Which of 12 crystals of two elements has a maximum zone-centre phonon frequency without LO shift of 177 cm⁻¹, within 20 cm⁻¹? We calculate the maximum zone-centre phonon frequency without LO shift one candidate at a time with SevenNet-0 in SevenNet. The candidates and their mean nearest-neighbour distance, as found in earlier calculations, are these:

| candidate | structure | mean nearest-neighbour distance (Å) |
|---|---|---|
| TaAl | P4/mmm | 2.8591 |
| Na2Zn | I4/mcm | 2.9944 |
| TiZn | CsCl type | 2.7241 |
| Ta2C | CdI2 type | 2.1940 |
| Si3Sn2 | Cm | 2.4806 |
| RuSi | CsCl type | 2.5461 |
| Sc2Se3 | Pnma | 2.7378 |
| WMo | CsCl type | 2.7533 |
| GeO2 | P4_2/mnm | 1.9002 |
| Si9Ge | R3m | 2.3685 |
| InN | rock salt | 2.3555 |
| NiBi2 | C2/m | 2.7223 |

We choose candidates with one rule in mind: in earlier results for crystals of two elements, those with a larger mean nearest-neighbour distance mostly had a lower maximum zone-centre phonon frequency without LO shift.

1. The calculation for TaAl, our first candidate, gives a maximum zone-centre phonon frequency without LO shift of 331 cm⁻¹.
2. The value is above the target. A larger mean nearest-neighbour distance is therefore sought, and Na2Zn (2.9944 Å) is calculated next, giving 172 cm⁻¹.

That matches the target within the tolerance. This crystal is the one we were looking for.